Searching crystals that contain tellurium for a target minimum direct gap

Using LDA in GPAW, we look through 13 crystals that contain tellurium one by one for a minimum direct gap of 1.11 eV, within 0.05 eV. The crystal structures were relaxed beforehand with r2SCAN+D3(BJ).

Below, each candidate is listed with its known mean atomic mass.

| candidate | mean atomic mass (u) |
|---|---|
| BiSbTe3 (P2/m) | 142.7 |
| As2TeS2 (I4_1md) | 68.3 |
| Te2C (rutile) | 89.1 |
| Al2GaTe3 (C2/m) | 84.4 |
| Ga6Te2Se3S (Cm) | 78.5 |
| W2TeSe2S (Cm) | 114.2 |
| BiSbTe3 (P2_1/m) | 142.7 |
| Bi2Te2S (Cm) | 141.0 |
| TeCl (C2/m) | 81.5 |
| WTeS (P6_3mc) | 114.5 |
| W2Mo2TeSe7 (Pm) | 103.3 |
| Bi6Te7Se2 (C2/m) | 153.7 |
| Mo2TeS3 (Cm) | 69.3 |

Earlier results for crystals that contain tellurium show that those with a higher mean atomic mass mostly have a smaller minimum direct gap, which guides the choice.

1. Starting with Te2C, the result is 1.23 eV.
2. The result is too high. Choosing a higher mean atomic mass, we take W2Mo2TeSe7, whose mean atomic mass is 103.3 u, and get 1.11 eV.

That matches the target of 1.11 eV, and the search stops after two runs.